For Nb (bcc), which pressure gives a mean nearest-neighbour distance of 2.79 Å, within 0.01 Å? I find out by running PBEsol calculations in GPAW. For this exercise, runs are possible at 0, 5, 10 and 15 GPa only.

At 0 GPa, the first result is 2.83 Å.

The value so far is too high. Since pressure usually brings the atoms closer together, I know which side to search on, and I try 5 GPa next. It gives 2.81 Å.

The linear estimate from the last two runs is about 10.0 GPa. I use 10 GPa, the nearest available setting, which gives 2.79 Å.

The result lies within the tolerance, so I am done after three runs.